### Selecting one of the crystals of space group P4_2/mnm that contain oxygen by its volume per atom

This search goes through 9 crystals of space group P4_2/mnm that contain oxygen to find a volume per atom of 11.503 Å³ within 0.100 Å³. The calculations use MACE-MPA-0 in MACE, one candidate at a time.

The table gives the known mean atomic mass for every candidate.

<table>
<tr><th>candidate</th><th>mean atomic mass (u)</th></tr>
<tr><td>VO2</td><td>27.65</td></tr>
<tr><td>MgSb2O6</td><td>40.42</td></tr>
<tr><td>HfO2</td><td>70.16</td></tr>
<tr><td>ZrO2</td><td>41.07</td></tr>
<tr><td>GeO2</td><td>34.88</td></tr>
<tr><td>SiO2</td><td>20.03</td></tr>
<tr><td>IrO2</td><td>74.74</td></tr>
<tr><td>SnO2</td><td>50.24</td></tr>
<tr><td>TaO2</td><td>70.98</td></tr>
</table>

Among crystals of space group P4_2/mnm that contain oxygen, a higher mean atomic mass mostly goes with a larger volume per atom. This is known from earlier results. We use it to choose the next candidate.

The search starts with TaO2, which gives 11.952 Å³. This result is too high, so the next candidate should have a lower mean atomic mass. It is HfO2, with a mean atomic mass of 70.16 u, and gives 12.737 Å³. Contrary to the expected trend, HfO2 lies further from the target. The mean atomic mass alone does not decide the outcome. Since the value is too high, SnO2 is taken next for its lower mean atomic mass of 50.24 u. The result is 12.534 Å³. The result is above the target. A lower mean atomic mass is chosen next: MgSb2O6, with 40.42 u, which gives 11.544 Å³. This crystal meets the target within the tolerance. The search is complete.